Finding the pressure at which PtSn2Se6 (P-3m1) reaches a target density

Which pressure gives PtSn2Se6 (P-3m1) a density of 7.380 g/cm³, within 0.040 g/cm³? Runs with PBE+D3(BJ) in VASP are carried out until this is settled. Runs are available at 0, 1.5, 3, 4.5 and 6 GPa and at no other settings.

We begin at 0 GPa and obtain 7.115 g/cm³. It is known that pressure raises the density. With the present value too low, the search therefore continues with 1.5 GPa, and the result is 7.371 g/cm³. The result falls within the tolerance, and the search stops after two runs.